We have 12 crystals that contain chromium. We want one with a mean nearest-neighbour distance of 2.67 Å, give or take 0.03 Å. Each candidate is calculated in turn with LDA in CP2K.

The candidates and their known mean atomic mass:

| candidate | mean atomic mass (u) |
|---|---|
| CrAgTeSe (R3m) | 91.61 |
| CrCS (Pmn2_1) | 32.02 |
| CrNiB8 (C2/m) | 19.72 |
| Cr3InN (Pm-3m) | 56.96 |
| Cr3B4 (Immm) | 28.46 |
| CrNiO4 (Cmcm) | 29.11 |
| ZrCr2MoN4 (P-3m1) | 43.40 |
| CrCuIN (R3m) | 64.11 |
| Cr3TlTe3 (P6_3/m) | 106.17 |
| Cr3GaN (Pm-3m) | 47.94 |
| CrHSe2 (Cmcm) | 52.74 |
| CrGeTe3 (R-3) | 101.49 |

We know something from earlier results. In crystals that contain chromium, the mean nearest-neighbour distance is mostly larger when the mean atomic mass is higher. The search uses this. Starting with Cr3B4, we obtain 1.90 Å. Below the target, so we move to a higher mean atomic mass. CrGeTe3 (101.49 u) yields 2.57 Å. The result is too low. Cr3TlTe3 has a higher mean atomic mass, namely 106.17 u. It comes out at 2.65 Å. That crystal meets the target of 2.67 Å. The search ends after three runs.